Which of 13 crystals that contain tin has a formation energy of −2.674 eV/atom, within 0.100 eV/atom? The formation energy is calculated with SevenNet-0 in SevenNet 0.13.0, one candidate at a time. Earlier calculations give the mean nearest-neighbour distance of each candidate, listed below.

```
candidate     structure  mean nearest-neighbour distance (Å)
Ge2SnO6              C2                                 1.79
SnSe2             Fd-3m                                 2.75
Sr2ZrSnO6          Pmm2                                 2.20
Ti4Co3Ni5Sn4      P-43m                                 2.64
SnSiO4             Pmmm                                 1.89
HfSi2SnO8            C2                                 1.68
Si2Sn2Pb            R3m                                 2.64
Cu3Ag3Sn2            Pm                                 2.78
Gd2AuSn4          P-4m2                                 3.01
ZnCdSnO4           Pmma                                 2.06
Si4Ge5Sn             Cm                                 2.44
ZnCdGeSnO6           R3                                 1.95
NiCuSn             P3m1                                 2.54
```

Among crystals that contain tin, a larger mean nearest-neighbour distance has mostly gone with a higher formation energy in earlier results, and the search uses this as a guide.

The first candidate is Si2Sn2Pb, with a formation energy of 0.283 eV/atom. To bring the value down, HfSi2SnO8 is chosen for its smaller mean nearest-neighbour distance of 1.68 Å. It yields −2.602 eV/atom. This is the crystal the search was looking for.